### Finding the right biaxial strain in the (001) plane for a chosen mean nearest-neighbour distance in PbTiO3 (P4mm)

The task is to find the biaxial strain in the (001) plane at which PbTiO3 (P4mm) has a mean nearest-neighbour distance of 1.9860 Å, within 0.0010 Å, using r2SCAN calculations in the unnamed plane-wave code. The search is confined to -2, -1, 0, +1 and +2 %, as these are the only settings at which runs can be made.

The search opens at +2 %, with a result of 1.9974 Å. The result so far is too high, and physics points the way: stretching a crystal usually moves its atoms apart. Moving accordingly to +1 % gives 1.9886 Å. The direction was right but the distance was not, so −1 % comes next, with a result of 1.9769 Å. The target lies between the results at −1 % and +1 %, so the next run is at 0 %, between the two. It gives 1.9820 Å. No available setting hits the target. Between the neighbouring settings 0 % and +1 %, the results bracket 1.9860 Å without either being close enough. Of the pair, +1 % comes nearest, at 1.9886 Å. Drawing a straight line between the two results suggests the target would be met at about +0.6 %.